Finding the biaxial strain in the (001) plane that gives Co2Ir (C2/c) a chosen maximum atomic spin moment

For Co2Ir (C2/c), the maximum atomic spin moment should reach 1.674 μB, give or take 0.006 μB. The setting varied is the biaxial strain in the (001) plane, and each run uses PBE in Quantum ESPRESSO. Runs are available only at the following settings: -2.25, -1.5, -0.75 and 0 %.

The first run, at 0 %, gives 1.716 μB. Since the first value, taken at one end of the available settings, was too high, the remaining candidates all lie on a single side. Next comes -1.5 %, and it gives 1.657 μB.

Drawing a straight line through the last two results puts the target near -1.07 %. The closest setting on offer is -0.75 %, and it gives 1.689 μB. Between -1.5 % and -0.75 % there is no available setting, and neither of them comes within the tolerance of the target. The target, 1.674 μB, still lies between their two results. The closer of the pair is -0.75 %, at 1.689 μB, and a straight-line estimate places the target at about -1.10 %.

For reference, here are all the runs described above, in the order they were carried out.

| strain (%) | max. spin moment of an atom (μB) |
|---|---|
| 0 | 1.716 |
| -1.5 | 1.657 |
| -0.75 | 1.689 |